We need the thickness of a film with (11-20) faces that brings the minimum direct gap of Cd4Te2SeS (R3m) to 1.35 eV, within 0.04 eV. Runs are made with PBEsol in VASP 6.6.1. The calculations cover 4.4, 6.6, 8.8 and 11 Å. No other settings are available.

At 11 Å, the first calculation gives 1.18 eV. Too low on the first run, which used an end setting. The remaining settings all lie on one side. Next: 6.6 Å. Result: 1.49 eV.

Bracket: 6.6 Å to 11 Å. Next setting inside the bracket: 8.8 Å. Result: 1.37 eV. The result is close enough to 1.35 eV. The search ends here, after three runs.